**Finding a target elastic constant C11 among crystals of space group P6/mmm**

We calculate the elastic constant C11 of 13 crystals of space group P6/mmm one after another, with SevenNet-l3i5 in SevenNet, until one lands within 10 GPa of 482 GPa. From earlier calculations, the candidates have the following mean nearest-neighbour distances:

```
candidate  mean nearest-neighbour distance (Å)
AgRu3Si2                                2.5350
LaFe3Si2                                2.4842
Ni3CuSn2                                2.5909
YCo3NiB                                 2.2558
Ni3Sn2Sb                                2.6519
MgFeB4                                  1.9322
LaCo3Si2                                2.4683
ZrRu3B2                                 2.3096
NbMoB4                                  2.0006
Cs2Zn3N2O                               2.4458
SrHfCu10                                2.5494
HfB2                                    2.0506
MnB2                                    1.9031
```

Earlier results on crystals of space group P6/mmm guide the selection. Where the mean nearest-neighbour distance is larger, the elastic constant C11 is mostly lower.

The search begins with AgRu3Si2, whose elastic constant C11 is 224 GPa. Since the value is too low, we choose HfB2, whose mean nearest-neighbour distance is smaller at 2.0506 Å. Its result is 484 GPa. This crystal meets the target of 482 GPa. The search ends after two runs.